# Finding a crystal with a wanted formation energy among crystals of space group Amm2

The question was which of 8 crystals of space group Amm2 has a formation energy of -2.5002 eV/atom, within 0.0800 eV/atom. The formation energy had to be calculated with r2SCAN in the unnamed code for one candidate at a time. As a starting point, here are the mean nearest-neighbour distances of the candidates from earlier calculations.

```
candidate      mean nearest-neighbour distance (Å)
CaTiO3                                       1.972
HfTiSi4                                      2.522
HfTi2NbPb4O12                                2.032
ZrTa2NbSi8                                   2.520
BaSrRu2O6                                    2.114
BaCaSn2O6                                    2.149
Hf2Co4SiGe3                                  2.368
YScInN3                                      2.174
```

Among crystals of space group Amm2, a larger mean nearest-neighbour distance has mostly gone together with a higher formation energy in earlier results, and this guided the search.

For ZrTa2NbSi8, the first candidate, the result was -0.3821 eV/atom.

This value is too high. A smaller mean nearest-neighbour distance was called for, so I chose BaSrRu2O6, at 2.114 Å, which gave -1.9095 eV/atom.

To bring the value down, the next crystal needed a smaller mean nearest-neighbour distance. I took CaTiO3, with 1.972 Å, and the result was -3.3919 eV/atom.

On a straight line through the two latest results, the target corresponds to a mean nearest-neighbour distance of about 2.057 Å. Among the remaining crystals, HfTi2NbPb4O12 is closest at 2.032 Å. It gave -2.5032 eV/atom.

The search can stop here, as this crystal matches the target value, -2.5002 eV/atom.